We calculate the maximum atomic spin moment of 11 crystals of three elements one after the other with HSE06 in VASP, until a value lies within 0.08 μB of 2.52 μB. Values of mean nearest-neighbour distance from earlier calculations are available for all candidates and are shown in the following table.

```
candidate,mean nearest-neighbour distance (Å)
MgVSe2 (C2/m),2.69
MnBe3Se4 (P-43m),2.30
SrCrO2 (P4/mmm),2.16
Mn3BeSe4 (P-43m),2.39
MnBeSe2 (P-4m2),2.34
MgVS2 (C2/m),2.55
Ca2NiN2 (I4/mmm),2.03
MnCdTe2 (P-4m2),2.79
Mn2AlCo (F-43m),2.58
CoSnO3 (R-3),2.04
MgVO2 (C2/m),2.09
```

For crystals of three elements, earlier results indicate that the maximum atomic spin moment is mostly larger where the mean nearest-neighbour distance is larger. The choice of candidates follows this trend.

First, SrCrO2 is calculated. Its maximum atomic spin moment is 3.43 μB. Above target, so the search moves to Ca2NiN2, with a smaller mean nearest-neighbour distance (2.03 Å), and obtains 1.25 μB. A linear estimate from the last two results points to a mean nearest-neighbour distance near 2.11 Å. The closest remaining candidate is MgVO2, at 2.09 Å, with 2.57 μB. This crystal fits the requirement within the tolerance, which completes the search after three runs.